Out of 11 films with (110) faces, the search looks for one with an ionisation energy of 5.42 eV ± 0.10 eV. Each candidate is calculated in turn with r2SCAN in GPAW 26.7.0. Values of band gap from earlier calculations are available for all candidates and are shown here.

| candidate | crystal structure | film | band gap (eV) |
|---|---|---|---|
| MgSe(110) | zinc blende | 12.6 Å | 3.4 |
| SiGeO4(110) | C222_1 | 10.0 Å | 4.5 |
| ZrSnS4(110) | Imma | 7.7 Å | 1.2 |
| Cs2SiF6(110) | Fm-3m | 9.4 Å | 7.4 |
| TiCoSb(110) | half-Heusler | 6.2 Å | 0.2 |
| InCuTe2(110) | I-42d | 4.5 Å | 1.2 |
| Si(110) | Ia-3 | 4.7 Å, H-capped | 2.4 |
| AlP(110) | zinc blende | 9.7 Å | 1.4 |
| Al7Sb2As5(110) | – | 14 Å, Sb at the surface | 0.6 |
| CuSi2N3(110) | Cmc2_1 | 4.7 Å | 3.1 |
| Rb2SiF6(110) | Fm-3m | 11.9 Å | 7.7 |

For films with (110) faces, earlier results indicate that band gap and ionisation energy mostly rise together. Candidates with a larger band gap are therefore expected to have a higher ionisation energy.

The search starts with Rb2SiF6(110), which gives 8.49 eV. To bring the result down, a crystal with a smaller band gap is chosen, namely Si(110) at 2.4 eV, and it yields 5.22 eV. A straight line through the last two results puts the target at a band gap of about 2.7 eV. Of the remaining candidates, CuSi2N3(110) comes nearest (3.1 eV) and gives 5.48 eV. As the result falls within the tolerance, this crystal is the one the search was for.